**Finding the biaxial strain in the (010) plane that gives Ta6NbC7 (Immm) the wanted volume per atom**

We want the biaxial strain in the (010) plane at which Ta6NbC7 (Immm) has a volume per atom of 11.151 Å³, within 0.040 Å³. The calculations for this are done with PBEsol in the unnamed code. We can only run the calculations at the following settings: -2, -1, 0, +1 and +2 %. Values in between are not available.

Our first run is at 0 %. It gives 10.950 Å³. The current result is too low. We can use what we know, namely that stretching a crystal usually gives it more volume, to pick +2 % as the next setting. It gives 11.328 Å³. If we draw a straight line through the last two results, it hits the target at about +1.1 %. We run the nearest available setting, +1 %, and get 11.139 Å³. This result is within the tolerance, and we are done after three runs.